The task is to find which of 13 crystals that contain aluminium comes to a minimum direct gap of 1.76 eV, allowing 0.10 eV. The candidates are calculated with PBEsol+D3(BJ) in SIESTA 5.4.2, one at a time. For each candidate, the mean nearest-neighbour distance has been calculated before, and the values are given in the table below.

| candidate | structure | mean nearest-neighbour distance (Å) |
|---|---|---|
| AlGa2SbAs2 | I-4m2 | 2.4927 |
| Al3GaO6 | R3 | 1.8697 |
| Al2GaP3 | Imm2 | 2.3546 |
| AlHgAsSe | R3m | 2.4614 |
| Al2GaN3 | I-4m2 | 1.8970 |
| Al5As2P3 | I-4m2 | 2.3900 |
| Al2InP3 | Imm2 | 2.3796 |
| AlGaInP3 | Cm | 2.3807 |
| Al4GaAs3N2 | I-4m2 | 2.2098 |
| Al4GaAs3P2 | I-4m2 | 2.4077 |
| AlInP2 | P-4m2 | 2.4122 |
| Al5InN6 | P31m | 1.9013 |
| AlH3 | Pnnm | 1.7252 |

Among crystals that contain aluminium, the minimum direct gap has mostly been found to decrease as the mean nearest-neighbour distance becomes larger in earlier results, so this helped decide which candidate to try next. Starting with Al5As2P3, the minimum direct gap comes out as 1.40 eV. This is too low, so the next candidate has a smaller mean nearest-neighbour distance: Al2GaP3, with 2.3546 Å. It gives 1.75 eV. This matches the target of 1.76 eV within the tolerance, so the search among the crystals ends here.